Calculations with PBEsol in the unnamed plane-wave code were used to determine the pressure at which the volume per atom of RuBr3 (P6_3/mcm) reaches 23.4 Å³, within 0.2 Å³. No settings other than 0, 0.3, 0.7, 1.5, 3, 5, 7.5 and 10 GPa were considered in the calculations.

The search is started at 0 GPa, where 26.8 Å³ is obtained.
The next run used 3 GPa, which gave 23.0 Å³. This setting was chosen on the side indicated by physics, since pressure lowers the volume per atom and the preceding value was too high.
Since the target falls between the results at 0 GPa and 3 GPa, the next run is made at 0.7 GPa, between the two. It yields 25.2 Å³.
The target lies between the results at 0.7 GPa and 3 GPa, so 1.5 GPa, which lies between them, is taken next. It gives 24.2 Å³.
The closest result, 23.0 Å³, was obtained with 3 GPa, but it lies outside the tolerance, as does the result for the other neighbouring setting. Of the two settings, 1.5 GPa and 3 GPa, neither reaches 23.4 Å³, which lies between their results. Linear interpolation gives about 2.50 GPa.